**Screening crystals that contain silicon by density**

We look for a density of 4.1 g/cm³, within 0.3 g/cm³, among 12 crystals that contain silicon. One crystal is calculated at a time. The method is SevenNet-0, and the program is SevenNet 0.13.0. Below is the mean atomic mass of each candidate, known before the search.

```
candidate     structure  mean atomic mass (u)
Ni2SiGe          P2_1/m                 54.53
Zn4SiGeO8          P3m1                 35.02
Rh2SiGe          P2_1/c                 76.63
Nb2Si2C3         I4/mmm                 39.72
HfSi3CN3           P4mm                 39.60
TiSi2              Fddd                 34.68
Pt8Si7Ge             Cm                114.37
Li4Zn2SiGeO8         Pm                 24.20
Pt4Si3Ge             Pm                117.15
ZnIn2SiO6        P4/mmm                 41.91
SiGeSn2O8            P2                 38.84
Y2Si3N4O3       P-42_1m                 30.51
```

Among crystals that contain silicon, a higher mean atomic mass usually goes with a higher density. The search uses this to pick the next candidate. The first crystal tried is Li4Zn2SiGeO8, with a density of 3.7 g/cm³. The value is too low. The next crystal, TiSi2, has a higher mean atomic mass of 34.68 u. The result is 4.0 g/cm³. This crystal reaches 4.1 g/cm³ within the tolerance. The search stops here.